Among 12 crystals that contain tellurium, the search looks for a volume per atom of 12.84 Å³, allowing 0.30 Å³. Each candidate is calculated separately with PBE+U in VASP. The candidates and their known mean atomic masses:

| candidate | mean atomic mass (u) |
|---|---|
| VNi2TeO6 (R3) | 39.2 |
| EuAl2Te4 (P4/nbm) | 102.3 |
| Na2VTeO6 (R3) | 32.1 |
| Cr2TeO6 (P4_2/mnm) | 36.4 |
| Na4VTeO6 (P-1) | 30.5 |
| ZnNiTe3O8 (C2) | 48.8 |
| Ba3Cr2TeO9 (P6_3mc) | 52.5 |
| KFeTe2O6 (P6_3mc) | 44.6 |
| RbCrTe2O8 (P321) | 43.4 |
| CrFeTeO6 (P4_2nm) | 36.8 |
| NiTeO3 (Pnma) | 46.9 |
| K2FeTe2O6 (C2/m) | 44.1 |

Among crystals that contain tellurium, a higher mean atomic mass has mostly gone with a larger volume per atom in earlier results. The search uses this as a guide. First, Ba3Cr2TeO9 is calculated. Result: 14.00 Å³. This is too high, so the next candidate has a lower mean atomic mass: ZnNiTe3O8, with 48.8 u. It gives 15.08 Å³. The result for ZnNiTe3O8 moved away from the target, against the rule of thumb. The mean atomic mass alone does not decide the outcome. The search continues. Since the value is above the target, the search moves to a lower mean atomic mass. RbCrTe2O8, at 43.4 u, yields 19.43 Å³. With RbCrTe2O8, the value moved away from the target instead of toward it. The mean atomic mass is only a rough guide. The search proceeds. Since the value is above the target, the search moves to a lower mean atomic mass. Na4VTeO6, at 30.5 u, yields 12.33 Å³. A straight line through the two latest results gives a mean atomic mass of about 31.4 u. Na2VTeO6 comes nearest with 32.1 u, and its result is 12.91 Å³. With this result inside the tolerance, the crystal is identified and the search is complete after five runs.